The aim is to find which of 14 crystals that contain tin has a maximum zone-centre phonon frequency without LO shift of 623.06 cm⁻¹ within 20.00 cm⁻¹. Calculations with PW91 in SIESTA treat the candidates one after the other. The table below lists the mean atomic mass, which we know in advance for all candidates.

| candidate | mean atomic mass (u) |
|---|---|
| Sr2NbSnO6 (P4/mmm) | 48 |
| IrSn2 (fluorite) | 143 |
| SnC (rock salt) | 65 |
| BaSnO3 (cubic perovskite) | 61 |
| CuAg5Sn2 (Pmm2) | 105 |
| MgSnN2 (P3m1) | 43 |
| Ni3AuSn4 (P2/m) | 106 |
| Mg2Sn (antifluorite) | 56 |
| Ba2ZrSnO6 (Fm-3m) | 58 |
| IrSn (NiAs type) | 155 |
| PtSn (NiAs type) | 157 |
| SrSnS2 (Pmm2) | 68 |
| HgSnS2 (P4/mmm) | 96 |
| MgSnN2 (R3m) | 43 |

The choice of candidates follows a trend seen in earlier results for crystals that contain tin. In these, a higher mean atomic mass usually comes with a lower maximum zone-centre phonon frequency without LO shift. We start with BaSnO3 and obtain a maximum zone-centre phonon frequency without LO shift of 587.95 cm⁻¹. To bring the value up, we move to Mg2Sn, which has a lower mean atomic mass (56 u). Its result is 202.15 cm⁻¹. Mg2Sn departs from the expected trend and moves the value away from the target. Other factors than the mean atomic mass play a role, and the search continues. Since the result is too low, the next candidate has a lower mean atomic mass. MgSnN2 (R3m) (43 u) gives 633.83 cm⁻¹. This crystal fulfils the criterion, which concludes the search.